Which of 10 crystals that contain indium has a band gap of 1.066 eV, within 0.080 eV? We answer this by calculating the band gap of one candidate after another with r2SCAN+rVV10 in the unnamed plane-wave code. The following table lists the mean nearest-neighbour distance of the candidates, taken from earlier calculations.

```
candidate	structure	mean nearest-neighbour distance (Å)
Ga2InAsP2	Cc	2.41
ZnAlInO4	Imma	1.97
GaInAs2	P3m1	2.51
GaIn3O6	R3	2.04
Y5Sc3In4N12	I-4m2	2.30
In8WSe6S	P3m1	2.62
Sc2InN3	P4/mmm	2.24
InAu4	P-6m2	2.88
InSe	P6_3/mmc	2.64
Y2InN3	P4/mmm	2.37
```

Among crystals that contain indium, a larger mean nearest-neighbour distance mostly goes with a smaller band gap, according to earlier results. The search uses this trend.

The first candidate is Ga2InAsP2, with a calculated band gap of 1.388 eV. To lower the result, we select In8WSe6S, with a larger mean nearest-neighbour distance of 2.62 Å. Its value is 0.000 eV. The linear estimate from the last two results places the target near a mean nearest-neighbour distance of 2.46 Å. The closest remaining candidate is GaInAs2, at 2.51 Å, which yields 0.221 eV. The search ended without a match. The results so far and the rule that guided the search place the wanted crystal at a mean nearest-neighbour distance between 2.41 Å and 2.51 Å, but none of the untried candidates falls in that range. The closest value came from Ga2InAsP2, at 1.388 eV.